## Locating the strain along [001] under uniaxial stress at which Si2GeO6 (C2) attains a given uniaxial stress

At what strain along [001] under uniaxial stress does the uniaxial stress of Si2GeO6 (C2) reach 1.441 GPa, within 0.100 GPa? We answer this with MACE-MPA-0 calculations in MACE. Runs are limited to -1.6, -0.8, +0.8 and +1.6 %, and no intermediate settings are available.

A first calculation is made at -1.6 % and gives -1.459 GPa. Physically, more stretching needs more tensile stress. As the value so far is too low, the next run was made with +0.8 %, which yields 0.745 GPa. A linear estimate from the last two results places the target near +1.56 %. We therefore run at +1.6 %, the closest available setting, and obtain 1.476 GPa. The target value is thus reached within the tolerance, and the search ends at this point.